# Locating a target minimum direct gap among crystals with the zinc-blende structure

One at a time, candidates from 10 crystals with the zinc-blende structure are calculated with LDA in FLEUR until one shows a minimum direct gap of 0.979 eV, within 0.100 eV. Relaxation of the crystal structures had been done with PBEsol before the present calculations.

For all candidates, the mean atomic mass is known beforehand. It is listed below.

```
candidate  mean atomic mass (u)
GeC                          42
GaN                          42
PbTe                        167
SiC                          20
AlN                          20
BN                           12
CuI                          95
TiC                          30
MgO                          20
MgTe                         76
```

Since earlier results for crystals with the zinc-blende structure mostly pair a higher mean atomic mass with a smaller minimum direct gap, the candidates are chosen accordingly.

MgTe is taken first, with a result of 2.241 eV.

Since the value is too high, CuI is chosen next for its higher mean atomic mass of 95 u. It yields 1.094 eV.

To bring the value down, a crystal with a higher mean atomic mass is needed. PbTe, with 167 u, gives 1.045 eV.

This crystal is therefore the one sought, and the search ends.